Using CP2K with revPBE+D3(BJ), runs at several values of the share of Br replaced by Cl are made until the band gap of Rb2InAgBr6 (Fm-3m) is within 0.03 eV of 0.53 eV. Runs are available only at the following settings: 16.7, 50, 83.3 and 100 %.

The search starts at 83.3 %, which gives 0.80 eV. That is too high. One run does not show which way to go, so a second run follows at 100 %. It gives 0.95 eV. A linear estimate based on the last two runs suggests 53 %. Since 50 % is the nearest setting available, that is where the next run goes. It gives 0.52 eV. That is within the tolerance, so the search ends here.